Search over the pressure for a specified density in NbGe2B (R3m)

This workflow searches for the pressure that brings the density of NbGe2B (R3m) to 7.0 g/cm³ (tolerance 0.1 g/cm³). Each run is a SevenNet-0 calculation in SevenNet. No intermediate settings are available, as runs are limited to 0, 5, 10, 15 and 20 GPa.

Starting at 0 GPa gives a value of 6.8 g/cm³. At this point the result is too low. It is known that pressure raises the density, so the search moves to 10 GPa, obtaining 7.2 g/cm³. The last two runs, joined by a straight line, point to about 5.0 GPa. Running at the nearest available setting, 5 GPa, gives 7.0 g/cm³. As this falls within the tolerance, the search is complete after three runs.